Selection of a crystal by band gap from crystals of space group C222

Calculations with PBEsol in VASP were made for one candidate after another, to find among 8 crystals of space group C222 one with a band gap of 4.26 eV within 0.20 eV. The crystal structures had been relaxed beforehand with PBE.

Each candidate was listed with its mean atomic mass, which was known beforehand.

```
candidate	mean atomic mass (u)
CuAuSn8	121.0
Zr3TiO8	37.5
Sn2CO6	38.4
ZnCoSn8	107.4
Si2CO6	18.2
W2MoSi6	70.2
Zr3HfO8	48.3
ZnNiSn8	107.4
```

Since earlier results for crystals of space group C222 had mostly paired a higher mean atomic mass with a smaller band gap, this relation was used to pick the next candidate.

1. First, ZnNiSn8 was calculated, giving 0.00 eV.
2. Since the value was below the target, the search moved to a lower mean atomic mass with Zr3TiO8, at 37.5 u, which gave 2.88 eV.
3. The result fell short of the target, and Si2CO6, whose mean atomic mass was 18.2 u, was chosen for its lower mean atomic mass. It gave 5.67 eV.

After three runs, the search was closed with no crystal found. The guiding rule and the earlier results placed the mean atomic mass of the wanted crystal between 18.2 u and 37.5 u. No candidate left to try lay in this interval. The nearest value obtained was 2.88 eV, for Zr3TiO8.